The aim is to find the biaxial strain in the (010) plane at which the effective hole mass of W3MoSe8 (Pmm2) reaches 0.798 mₑ, within 0.008 mₑ. Calculations with PBE+D3(BJ) in VASP 6.6.1 are used to answer this. The choice is limited to 0, +1.5, +3 and +4.5 %, because runs were possible only at these settings.

Starting at 0 % gives a value of 0.858 mₑ.

With the first run at the limit of the range and its value too high, only the settings on the far side were left to try. +1.5 % came next and gave 0.797 mₑ.

The result lies close enough to 0.798 mₑ to count as a match, and the search stopped here.

By interpolation between the runs, exactly 0.798 mₑ corresponds to about +1.48 %.